**Finding the strain along [001] under uniaxial stress that gives TiVCN (P4/mmm) a chosen volume per atom**

The goal here is to find the strain along [001] under uniaxial stress at which TiVCN (P4/mmm) has a volume per atom of 9.553 Å³, within 0.006 Å³. We answer this with CHGNet 0.3.0, using the chgnet package. Calculations are available at 0, +1, +2 and +3 % and at no other settings.

The first run, at +2 %, gives 9.515 Å³.

At this point the value is too low. It is known that stretching a crystal usually gives it more volume, so the search moves to +3 %. The result there is 9.554 Å³.

This is within the tolerance, so the search ends after two runs.